For SiGe5N8 (Pm), the biaxial strain in the (010) plane was sought at which the minimum direct gap equals 2.69 eV to within 0.02 eV, using VASP with PBEsol. Calculations are available only at -3, -2, -1 and 0 %.

Starting at 0 % gave 2.51 eV. The first run was made at the extreme end of the available settings, and its result was too low. Only settings on one side therefore remain, and -2 % was taken next. It gave 2.86 eV.

Joining the last two results by a straight line puts the target at roughly -1.0 %. At -1 %, the nearest available setting, the result was 2.70 eV. With this result inside the tolerance, the search was concluded after three runs.

For reference, the runs described above are tabulated below in order of execution.

| strain (%) | minimum direct gap (eV) |
|---|---|
| 0 | 2.51 |
| -2 | 2.86 |
| -1 | 2.70 |